# Which of the elemental crystals has the wanted Drude plasma energy

The question is which of the 9 elemental crystals reaches a Drude plasma energy of 2.42 eV within 0.10 eV. Each candidate gets its own calculation with PBEsol in FLEUR. The geometries come from an earlier relaxation with PBE.

Earlier calculations provide the Fermi velocity of every candidate. The table shows them.

| candidate | structure | mean Fermi velocity (×10⁵ m/s) |
|---|---|---|
| Fe | bcc | 3.92 |
| Mo | bcc | 7.84 |
| Li | bcc | 8.39 |
| Rh | fcc | 5.91 |
| Ba | fcc | 2.41 |
| Au | fcc | 13.14 |
| Pd | fcc | 2.77 |
| In | I4/mmm | 14.37 |
| Ag | fcc | 13.86 |

The candidates are elemental crystals. In earlier results for such crystals, a higher Fermi velocity mostly went with a higher Drude plasma energy. This rule guides the search. First comes Ag, with a Drude plasma energy of 8.95 eV. The result is above the target, so a crystal with a lower Fermi velocity comes next. This is Ba, with 2.41 ×10⁵ m/s. Its result is 2.42 eV. This is the crystal sought. The search took two runs.